Let's find, for ScOs2 (P6_3/mmc), the strain along [1-100] under uniaxial stress at which the mean nearest-neighbour distance is 2.6982 Å, allowing 0.0005 Å either way. The calculations are done with PBE in VASP 6.6.1. Here the choice is fixed in advance: a run is possible at 0, +0.5, +1 and +1.5 % and at no other setting.

Our first run is at 0 %, and it returns 2.7053 Å. Look at where we started: an end of the range, and the value was already too high. Only one direction is left, so we go to +1 %, which gives 2.6998 Å.

If the change were linear, the target would be at about +1.29 %. Nearest to that is +1.5 %, and the run there gives 2.6972 Å. Between +1 % and +1.5 % the result crosses 2.6982 Å, but those are neighbouring settings and neither lands within the tolerance. We stop here. The best we have is +1.5 %, giving 2.6972 Å, and a linear estimate puts the crossing at about +1.31 %.